GaSb (zinc blende): density against biaxial strain in the (001) plane

This run series determines the biaxial strain in the (001) plane at which the density of GaSb (zinc blende) reaches 5.521 g/cm³, within 0.010 g/cm³. Each run is an r2SCAN+D4 calculation in VASP 6.6.1. The available settings are limited to -2, -1, 0, +1 and +2 %.

At 0 %, the first run gives 5.581 g/cm³. The current value is too high. It is known that stretching a crystal usually lowers its density. The search therefore moves to +2 %, which gives 5.463 g/cm³.

A linear estimate from the last two runs puts the target near +1.0 %. The closest setting that can be used is +1 %. It gives 5.521 g/cm³. The result matches the target of 5.521 g/cm³ within the tolerance. No further runs are needed.

The table that follows gives all runs in the sequence in which they were carried out.

| strain (%) | density (g/cm³) |
|---|---|
| 0 | 5.581 |
| 2 | 5.463 |
| 1 | 5.521 |